The question is at which share of Cl replaced by Br the transverse speed of sound of RbCl (rock salt) reaches 1.713 km/s, within 0.020 km/s. Calculations with PET-OMAD-S in UPET answer it. The only settings that can be computed are 0, 25, 50, 75 and 100 %.

A first calculation at 50 % yields 1.557 km/s. The result is below the target. A single run gives no direction. So a second run follows at 100 %, and it gives 1.408 km/s.

The change moved away from the target. So the search turns to 25 %, on the other side. The result is 1.631 km/s. The last step moved toward the target but fell short. So the next setting is 0 %, further along. The result is 1.713 km/s. This value is close enough to 1.713 km/s. The search ends after four runs.